Finding the biaxial strain in the (0001) plane that gave VWSe2S2 (P-6m2) a set density of states near the Fermi level

Aim of this series: the biaxial strain in the (0001) plane giving VWSe2S2 (P-6m2) a density of states near the Fermi level of 0.35 states/eV per atom within 0.01 states/eV per atom, found from runs with LDA in PySCF 2.15.1. The crystal structures had been relaxed with PBE+D3(BJ) before these calculations. The runs were limited to -3, -2, -1 and 0 %. No other settings were possible.

The first run, at 0 %, gave 0.32 states/eV per atom.

The result of the first run, made at an end of the range of settings, was too low. That left only the settings on one side. −1 % was tried next and gave 0.35 states/eV per atom.

The result lay within the tolerance, so the search stopped there.